## Finding the biaxial strain in the (0001) plane at which AlGa4P5 (R3m) reaches a target mean nearest-neighbour distance

To find the biaxial strain in the (0001) plane at which the mean nearest-neighbour distance of AlGa4P5 (R3m) is 2.318 Å, within 0.002 Å, I ran a series of calculations with LDA in VASP 6.6.1. The settings open to us are -2.25, -1.5, -0.75 and 0 %, and no other values can be run.

The first run, at 0 %, gave 2.338 Å. The value so far was too high, and since stretching a crystal usually moves its atoms apart, the next setting had to lie on the side that corrects this. I chose -0.75 %, which gave 2.329 Å.

The last two runs, joined by a straight line, point to about -1.67 %. I ran the nearest setting available, -1.5 %, which came out at 2.319 Å. Since this lies within the tolerance, the search was complete after three runs.

For reference, the table below lists every run from above in the order it was done.

```
strain (%)  mean nearest-neighbour distance (Å)
0                                         2.338
-0.75                                     2.329
-1.5                                      2.319
```